Which of 10 crystals that contain zinc has a band gap of 3.7 eV, within 0.1 eV? I calculate the band gap with PBEsol in the unnamed plane-wave code, one candidate at a time. The mean nearest-neighbour distance of each candidate is known from earlier calculations and is listed below.

| candidate | structure | mean nearest-neighbour distance (Å) |
|---|---|---|
| Zn6Te2Se3S | P1 | 2.4583 |
| Zn3Pt2 | P6_3/mmc | 2.5354 |
| ZnPbTe2 | R-3m | 2.9507 |
| Mg3ZnSi2O8 | R-3m | 1.7831 |
| ZnCd2Te3 | C2 | 2.7042 |
| Zn2GeO3 | P6_3mc | 1.9904 |
| ZnAg2SiSe4 | I-4 | 2.3941 |
| Zn2AlAgSe3S | Cm | 2.3613 |
| Zn2AlAgS3O | Cm | 2.0969 |
| MgZnF4 | I4_1md | 2.0033 |

Earlier results for crystals that contain zinc show that those with a larger mean nearest-neighbour distance mostly have a smaller band gap. I used this to choose among the candidates.

The first candidate is ZnPbTe2, with a band gap of 0.0 eV.

The last result falls short, so I turn to Zn2AlAgS3O, whose mean nearest-neighbour distance of 2.0969 Å is smaller. This gives 1.0 eV.

The result is too low. I move to a smaller mean nearest-neighbour distance and try Mg3ZnSi2O8 (1.7831 Å), which gives 3.7 eV.

It matches the target of 3.7 eV, so the search ends with this crystal.